Which of 11 crystals of space group Pnma that contain selenium has a minimum direct gap of 0.772 eV, within 0.030 eV? Candidates are calculated one after another with PBE+D3(BJ) in VASP. Earlier calculations give the following values of formation energy for the candidates.

```
candidate	formation energy (eV/atom)
BiSeBr	-0.663
ScSbSe3	-0.960
BiSbSe3	-0.326
GaSbSe3	-0.364
P2Se3	0.023
Sb2Se3	-0.267
BiSeCl	-0.717
CuSbSe2	-0.179
SbSeI	-0.477
InSeBr	-0.678
SbAsSe3	-0.176
```

Earlier results for crystals of space group Pnma that contain selenium show that those with a higher formation energy mostly have a smaller minimum direct gap. This is used to guide the choice of candidates.

The search starts with BiSeBr, for which 1.609 eV is obtained. The result is too high. P2Se3, whose formation energy is higher at 0.023 eV/atom, follows and gives 0.784 eV. The crystal sought is thus identified after two runs.